# Finding the biaxial strain in the (001) plane that gives HfPt2SnSe8 (P2/m) a chosen volume per atom

The target is a volume per atom of 23.488 Å³ for HfPt2SnSe8 (P2/m). A deviation of up to 0.030 Å³ is acceptable. We change the biaxial strain in the (001) plane and calculate with r2SCAN+rVV10 in VASP 6.6.1. Only the following settings can be chosen for a run: -1.5, -0.75, 0, +0.75 and +1.5 %.

At 0 %, the first calculation yields 23.818 Å³. The current value is too high. Here the physics helps, since stretching a crystal usually gives it more volume. The next setting is therefore -0.75 %. It gives 23.668 Å³.

Let us use a straight line through the last two results. It suggests about -1.65 %. The closest setting we can run is -1.5 %. The result there is 23.506 Å³. We have hit the target within the tolerance. The search is over.